## Searching among crystals that contain germanium for a chosen effective electron mass

We now ask which of 12 crystals that contain germanium has an effective electron mass of 0.520 mₑ, within 0.020 mₑ. The effective electron mass is calculated with PBE in the unnamed code, one candidate at a time. Earlier calculations provide the band gap of every candidate, which we collect here.

| candidate | structure | band gap (eV) |
|---|---|---|
| Ag2GeS3 | Cc | 0.3 |
| Na4SiGeS5O | Cm | 2.2 |
| TaAlGe2O6 | P4/mmm | 1.3 |
| YScSiGeO7 | P1 | 4.5 |
| Si3Ge2 | R-3m | 0.6 |
| AlInSiGeO7 | P1 | 2.8 |
| Si2GeSn3N8 | Pm | 1.1 |
| GeSnC2 | P6_3mc | 1.2 |
| Zr3GeO8 | C222 | 3.6 |
| ZnCdGe2O6 | R3 | 1.8 |
| SiGe2SnO8 | P-1 | 1.5 |
| GeSn2N4 | I-42d | 0.3 |

The choice is guided by what earlier results show for crystals that contain germanium. Within this group, a larger band gap mostly comes with a larger effective electron mass. We begin with Ag2GeS3, which gives 0.094 mₑ. Since the value is too low, the next candidate should have a larger band gap. We take SiGe2SnO8, with 1.5 eV, which gives 0.238 mₑ. The last two results give a linear estimate. The target should lie at a band gap of about 3.9 eV. Among those left, Zr3GeO8 is closest at 3.6 eV. It yields 1.678 mₑ. From a linear estimate based on the last two runs, the target should lie at a band gap near 1.9 eV. The closest candidate left is ZnCdGe2O6, with 1.8 eV. Its result is 0.220 mₑ. A linear estimate gives a band gap of about 2.2 eV. Among the remaining candidates, Na4SiGeS5O comes closest at 2.2 eV. It gives 0.524 mₑ. That matches the target of 0.520 mₑ, so this is the crystal we wanted, and the search is complete after five runs.